A target volume per atom of 23.21 Å³ for Ga2In3P5 (I-4m2), within 0.03 Å³, is approached by varying the strain along [100] under uniaxial stress, with each run computed using LDA in SIESTA 5.4.2. Only the settings -2.4, -1.2, 0, +1.2 and +2.4 % were accessible to the calculations.

The first run, at 0 %, gives 22.95 Å³. +2.4 % was tried next, because the value so far was too low and stretching a crystal usually gives it more volume. It gave 23.21 Å³. With this value, the target of 23.21 Å³ is reached within the tolerance after two runs, and the search was stopped.